We sought, among 16 crystals that contain tin, a crystal with a formation energy of -1.268 eV/atom, within 0.100 eV/atom. The formation energy was calculated for one candidate at a time with SevenNet-0 in SevenNet.

The table below gives the mean nearest-neighbour distance of each candidate, taken from earlier calculations.

```
candidate   structure  mean nearest-neighbour distance (Å)
Ti3Sn        P6_3/mmc                                2.909
KSnO3            P4mm                                2.186
MnAu2Sn       Heusler                                2.915
CaAl2SnO6         R-3                                1.963
HfSi2SnO8       I-4m2                                1.725
Cu2HgSnSe4      I-42m                                2.498
Rb2SrSnBr6     P2_1/c                                3.117
HfTiSn2O6       Fm-3m                                2.160
PtSn4            Ccce                                2.831
TiSnPb2O6      P4/mmm                                2.162
V4Co3Sn4         P3m1                                2.551
CdSnO2         Pmn2_1                                2.270
Ca3SnS          Pm-3m                                2.867
CdSnS3            R32                                2.584
Si4GeSnO12       C222                                1.648
GeSnO4           P2_1                                1.788
```

The choice of the next candidate draws on earlier results for crystals that contain tin, in which a larger mean nearest-neighbour distance was mostly accompanied by a higher formation energy. The calculation for MnAu2Sn, the first candidate, gives -0.017 eV/atom. This is too high, so a crystal with a smaller mean nearest-neighbour distance was chosen next: CdSnO2, with a mean nearest-neighbour distance of 2.270 Å. It gives -1.044 eV/atom. The last two results, connected by a straight line, point to a mean nearest-neighbour distance of around 2.129 Å. Of those remaining, HfTiSn2O6 lies nearest at 2.160 Å and yields -2.336 eV/atom. A linear estimate from the two most recent results places the target near a mean nearest-neighbour distance of 2.251 Å. The nearest remaining candidate is KSnO3, with 2.186 Å, which yields -1.288 eV/atom. This crystal meets the requirement, and no further candidates were examined.